**On the biaxial strain in the (0001) plane needed for a given density in BaSrTi2O6 (R3m)**

At which biaxial strain in the (0001) plane does the density of BaSrTi2O6 (R3m) reach 5.81 g/cm³, within 0.02 g/cm³? Calculations with PBEsol in the unnamed plane-wave code answer this. Runs could be performed at -2, -1, 0, +1 and +2 % and at no other settings.

Starting at 0 %, the value obtained is 5.65 g/cm³.

The value so far was too low. Since stretching a crystal usually lowers its density, the next run moved to -2 %, which gave 5.82 g/cm³.

The result falls within the tolerance, which concluded the search.